# Selecting from crystals that contain bismuth by maximum zone-centre phonon frequency without LO shift

Of 12 crystals that contain bismuth, the aim was to identify one with a maximum zone-centre phonon frequency without LO shift of 223.9 cm⁻¹, to within 10.0 cm⁻¹. The maximum zone-centre phonon frequency without LO shift was obtained with GFN1-xTB in tblite 0.8.0, candidate by candidate.

The table below lists the volume per atom of the candidates, as obtained in earlier calculations.

```
candidate    structure  volume per atom (Å³)
Al3Ga2BiAs4        R3m                25.124
Al4GaBiAs4         R3m                24.616
InBi3Te3           R3m                30.350
Al4BiP3           Amm2                24.860
AlGa2BiP4           Pm                22.922
Al3GaBiAs3         R3m                25.812
Ga3BiN4             Pm                14.392
Al8BiAs7          Pmm2                23.469
Al2Ga3BiAs4        R3m                25.613
B4BiP3            Amm2                13.807
Al3Ga4BiAs6      I-4m2                24.978
In4BiAsP2          R3m                30.206
```

Among crystals that contain bismuth, earlier results had shown that a larger volume per atom was mostly accompanied by a lower maximum zone-centre phonon frequency without LO shift. I used this to choose the next candidate.

The calculation for B4BiP3, the first candidate, gave 780.5 cm⁻¹.

Since the result was too high, the next candidate was chosen with a larger volume per atom. This was InBi3Te3 (30.350 Å³), which gave 162.5 cm⁻¹.

A straight line through the last two results placed the target at a volume per atom of about 28.706 Å³. Of the remaining candidates, In4BiAsP2 came nearest, with 30.206 Å³, and gave 318.7 cm⁻¹.

The closest value obtained was 162.5 cm⁻¹, for InBi3Te3. The results up to that point, read together with the rule used to choose candidates, indicated that the wanted crystal would have a volume per atom between 30.206 Å³ and 30.350 Å³. Because no remaining candidate had a volume per atom within that range, the search was concluded after three runs without a match.